## Choosing from crystals of space group Pc by Debye temperature

The question is which of 8 crystals of space group Pc has a Debye temperature of 130.45 K, within 20.00 K. The Debye temperature is calculated with PET-OMat-S in UPET, one candidate at a time. Below is the volume per atom of each candidate, taken from earlier calculations.

| candidate | volume per atom (Å³) |
|---|---|
| ZrVO4 | 11.087 |
| Mg2SiSnN4 | 12.524 |
| Zn2CdHgTe2Se2 | 29.888 |
| HfVS4 | 18.247 |
| ZnCd2WN4 | 14.670 |
| Na2AlGaTe4 | 35.123 |
| TiVO4 | 10.542 |
| Zr2TaNbC2N2 | 11.815 |

In earlier results for crystals of space group Pc, the Debye temperature was mostly lower where the volume per atom was larger. I took this as the guide for the search.

1. Zr2TaNbC2N2 comes first. The calculation gives 590.34 K.
2. The value is too high, so a larger volume per atom is needed. Na2AlGaTe4, at 35.123 Å³, gives 140.25 K.

This is the crystal I was looking for, so the search ends here.